Suppose we want the volume per atom of IrRu3 (Pmm2) to be 14.2 Å³, within 0.1 Å³. At which biaxial strain in the (001) plane does this happen? We find out through calculations with PBE, run in SIESTA. Only 0, +1.5, +3 and +4.5 % are available as settings for the runs, and any answer must be chosen from among them.

To get started, we calculate at 0 % and obtain 13.9 Å³.

Since the result so far is too low and since stretching a crystal usually gives it more volume, the sensible next step is +1.5 %. Running it gives 14.2 Å³.

The result lies within the tolerance, which means the search is finished. Reaching 14.2 Å³ took two runs.